**Finding the strain along [001] under uniaxial stress at which ReTe2Cl12 (P-1) reaches a given density**

The problem is to find the strain along [001] under uniaxial stress at which the density of ReTe2Cl12 (P-1) reaches 3.63 g/cm³, within 0.01 g/cm³. Calculations with r2SCAN+rVV10 in VASP are used to answer it. Runs may be carried out at -2.4, -1.2, 0, +1.2 and +2.4 %, and at no other settings.

The calculation at 0 %, our starting point, gives 3.59 g/cm³. We know from physics that stretching a crystal usually lowers its density. With the present value too low, the appropriate next setting is -1.2 %, and the calculation there gives 3.61 g/cm³. From a linear estimate based on the last two runs, the target should be reached at about -2.4 %. The run at -2.4 %, the nearest possible setting, gives 3.63 g/cm³. This lies within the tolerance of the target, and the search ends here after three runs.